## Crystals with the rock-salt structure screened by elastic constant C12

Here the question is which of 14 crystals with the rock-salt structure reaches an elastic constant C12 of 149.3 GPa, give or take 4.0 GPa. The elastic constant C12 is computed for one candidate at a time, with PBEsol in GPAW 26.7.0. For each candidate, the volume per atom is available from earlier calculations:

```
candidate  volume per atom (Å³)
LaP                        26.8
PbO                        17.3
HfGe                       19.5
LuBi                       28.8
CsCl                       40.9
AlP                        16.0
ZrP                        17.9
ZnS                        15.8
AgI                        27.0
CaTe                       31.2
HfC                        12.3
SrO                        16.9
NiO                         8.7
YSe                        23.0
```

Among crystals with the rock-salt structure, a larger volume per atom has mostly gone with a lower elastic constant C12 in earlier results. This guides which candidate to try next.

The first candidate is ZrP, and its elastic constant C12 comes out as 33.4 GPa. The value is too low. NiO, whose volume per atom is smaller at 8.7 Å³, comes next and gives 151.5 GPa. This crystal therefore meets the target of 149.3 GPa, and the search is complete.